Matching a wanted effective electron mass among crystals of space group P4mm that contain oxygen

Among 10 crystals of space group P4mm that contain oxygen, we look for one with an effective electron mass of 0.25 mₑ, within 0.02 mₑ. The effective electron mass is calculated with r2SCAN in VASP 6.6.1 for one candidate after another. We start from values of band gap that were already calculated for every candidate:

```
candidate	band gap (eV)
SrTiPb2O6	1.020
CaTiPb2O6	0.939
ZrSnO3	1.618
NaHf2BiO6	3.313
CaZrPb2O6	1.367
SrCaTi2O6	2.261
Ti2SnPb3O9	2.014
ZrHfSn2O6	1.644
BaTiPb2O6	0.569
MgZrO3	2.849
```

Earlier results for crystals of space group P4mm that contain oxygen show that those with a larger band gap mostly have a larger effective electron mass. We use this to guide the choice. The search opens with ZrSnO3. Its effective electron mass is 0.34 mₑ. The result is above the target. We therefore try CaZrPb2O6, with a smaller band gap of 1.367 eV, and obtain 0.29 mₑ. A linear estimate from the last two results points to a band gap of about 1.166 eV. Of those left, SrTiPb2O6 is nearest at 1.020 eV. It gives 0.29 mₑ. Too high, then, and so the next candidate should have a smaller band gap. We take CaTiPb2O6 (0.939 eV) and find 0.38 mₑ. Here the rule of thumb fails: the result for CaTiPb2O6 moved away from the target. The band gap alone does not fix the outcome, and we keep searching. Since we are above the target, we choose a crystal with a smaller band gap. BaTiPb2O6, at 0.569 eV, gives 0.25 mₑ. The search is finished, since this crystal comes close enough to 0.25 mₑ. It took five runs.